# Searching crystals that contain titanium for a target Fermi velocity

This entry looks for a Fermi velocity of 3.946 ×10⁵ m/s, to within 0.100 ×10⁵ m/s, among 13 crystals that contain titanium, calculating one candidate at a time with revPBE in VASP. Previous calculations give these volumes per atom for the candidates.

```
candidate   structure  volume per atom (Å³)
TiCo2Mo       Heusler                13.684
Ti3Sn      Cu3Au type                18.420
TiTa             Cmmm                17.968
TiAgS2            R3m                18.304
TiRe2Mo       Heusler                15.379
TiN         rock salt                 9.747
TiMn2Mo       Heusler                13.305
TiCr2Mo       Heusler                13.838
TiSnC2           R-3m                12.110
Ti2Pd          I4/mmm                16.490
TiMo        CsCl type                16.089
TiSi             Cmmm                14.823
TiC         rock salt                10.327
```

Among crystals that contain titanium, a larger volume per atom has mostly gone with a lower Fermi velocity in earlier results, so the choice is made with that in mind.

A first calculation on TiSnC2 returns 4.945 ×10⁵ m/s.

With the value too high, TiSi comes next for its larger volume per atom of 14.823 Å³, and it gives 4.175 ×10⁵ m/s.

A linear estimate from the last two results places the target near a volume per atom of 15.630 Å³. The closest remaining candidate is TiRe2Mo (15.379 Å³), which gives 4.061 ×10⁵ m/s.

The two most recent results, joined by a straight line, point to a volume per atom of roughly 15.940 Å³. TiMo, with 16.089 Å³, is the nearest remaining candidate, and its calculation gave 4.009 ×10⁵ m/s.

This is the crystal we were looking for, so the search stops here.